The target is a volume per atom of 14.743 Å³, within 0.100 Å³, among 10 crystals that contain tantalum. Each candidate is calculated in turn with PBE, using CP2K 2026.2. The mean atomic mass of each candidate is already known:

```
candidate	structure	mean atomic mass (u)
NaTaO3	cubic perovskite	50
Zr2TaVSi4	Pmm2	66
Ta3VO10	Amm2	54
TaNbSiGe	Pmm2	94
ZrTaZnPt	P4mm	133
Ta3SiGe4	P-43m	108
ZrTaMoSi6	P2	60
TaC	zinc blende	96
YTaO4	I4_1/amd	56
LaTaSn2O6	C2/m	65
```

Among crystals that contain tantalum, a higher mean atomic mass has mostly gone with a larger volume per atom in earlier results, and the search uses this to choose.

Starting with LaTaSn2O6 gives 15.990 Å³.

Too high a value calls for a lower mean atomic mass. The candidate YTaO4, with 56 u, is calculated next and gives 14.783 Å³.

The search ends here, since this crystal meets the target of 14.743 Å³.